Which of the crystals that contain selenium has the Debye temperature we want

Among 12 crystals that contain selenium, is there one whose Debye temperature comes to 176 K, within 3 K? The Debye temperature of each candidate is worked out in turn, using MACE-MPA-0 in MACE.

For every candidate, the mean atomic mass is known in advance:

| candidate | structure | mean atomic mass (u) |
|---|---|---|
| Cd2SeO | P-4m2 | 79.9 |
| Pb6Te5Se | P-3m1 | 163.3 |
| CuGeSbSe | R3m | 84.2 |
| SrEuTeSe | R3m | 111.5 |
| Cd3Se2S | I-4m2 | 87.9 |
| Zn6TeSe4S | P3m1 | 72.3 |
| Mg3Cd3SeS5 | P31m | 54.1 |
| In2CdTe2Se2 | Ama2 | 107.9 |
| MgScSe2I | I-4m2 | 70.8 |
| Mg2CdSe2S | Imm2 | 58.5 |
| Cd2Hg3Te3Se2 | Cm | 136.7 |
| AlGaSe3 | R3c | 66.7 |

Looking at earlier results for crystals that contain selenium, a higher mean atomic mass generally comes with a lower Debye temperature. This trend, limited to crystals that contain selenium, shapes the search. For In2CdTe2Se2, the first crystal calculated, the Debye temperature is 156 K. Too low, so we turn to a lower mean atomic mass, choosing Cd3Se2S (87.9 u), which gives 176 K. This crystal is the one the search set out to find.